## Searching among crystals of space group Cmmm that contain nitrogen for a prescribed density

Calculations with PBE in SIESTA are performed on one candidate at a time to find which of 8 crystals of space group Cmmm that contain nitrogen has a density of 8.6 g/cm³, within 0.1 g/cm³. Known values of the mean atomic mass for the candidates are collected in the following table.

| candidate | mean atomic mass (u) |
|---|---|
| HfTi3N4 | 47 |
| Nb2CN | 53 |
| Zr3HfN4 | 64 |
| ZrNb5N6 | 53 |
| HfTiN | 80 |
| Nb5MoN6 | 54 |
| Ti2Nb2CN3 | 42 |
| Ti3NbN4 | 37 |

Among crystals of space group Cmmm that contain nitrogen, a higher mean atomic mass has been found in earlier results to go mostly with a higher density, and the selection was guided accordingly.

For Ti2Nb2CN3, the first crystal calculated, the density comes out as 6.7 g/cm³. The result lies below the target. Accordingly, Nb5MoN6, whose mean atomic mass of 54 u is higher, is calculated next and gives 8.3 g/cm³. This result is too low, so a crystal with a higher mean atomic mass is taken next: Zr3HfN4, with a mean atomic mass of 64 u. It gives 8.7 g/cm³. This crystal is therefore the one that was sought, and the search was concluded after three runs.